This search looks for a crystal with a longitudinal speed of sound of 8.33 km/s, within 0.10 km/s, among 10 crystals that contain aluminium. The longitudinal speed of sound is calculated with PET-OMat-S in UPET, one candidate at a time.

The following table lists the volume per atom of each candidate. These values come from earlier calculations.

```
candidate    structure  volume per atom (Å³)
Al4SbAs2P          R3m                24.374
Sc2AlInN4         Cmmm                11.170
Al4RhRu3         Im-3m                13.531
AlNi              R-3m                12.556
Al2Ru           I4/mmm                14.009
Al5Ni             C2/m                14.893
Ti3Al2Mo3C4       P3m1                12.516
Sc3AlGa4As8         Pm                25.794
ScAlN2            P3m1                12.594
Al3Ga5C6            Pm                12.250
```

The choice of candidates is guided by earlier results for crystals that contain aluminium. In these, the longitudinal speed of sound is mostly lower when the volume per atom is larger. The search begins with Al4SbAs2P, which gives a longitudinal speed of sound of 5.64 km/s. The value is too low. Al4RhRu3 is calculated next, because its volume per atom of 13.531 Å³ is smaller. The result is 6.45 km/s. This result is too low. The next candidate therefore has a smaller volume per atom. It is Sc2AlInN4, with a volume per atom of 11.170 Å³. Its result is 8.30 km/s. This is the crystal the search was looking for. It was found after three runs.